Which of these 14 crystals of space group R-3c reaches a volume per atom of 10.603 Å³? A miss of up to 0.500 Å³ is allowed. We compute the volume per atom of one candidate after another, using PBEsol in GPAW 26.7.0.

For each candidate we already have the mean atomic mass:

```
candidate,mean atomic mass (u)
TaAl5,52.6
Y2O3,45.2
NbCuO3,40.9
NiH3,15.4
InBO3,34.7
InF3,43.0
Fe2Se3,69.7
Fe2S3,41.6
Mn2Se3,69.4
LaWAs3,109.5
NaSe3N,54.8
CaNbO3,36.2
Cr2O3,30.4
CuAu2Sn3,135.6
```

In crystals of space group R-3c, mean atomic mass and volume per atom mostly move together. Those with a higher mean atomic mass tend to have a larger volume per atom. We choose with this in mind. We begin with TaAl5. It gives 16.046 Å³. This is above the target. Next comes NiH3, whose mean atomic mass is lower: 15.4 u. It gives 5.890 Å³. The last two results, joined by a straight line, point to a mean atomic mass of roughly 32.7 u. Next: InBO3 (34.7 u), result 10.469 Å³. This is the crystal we were looking for.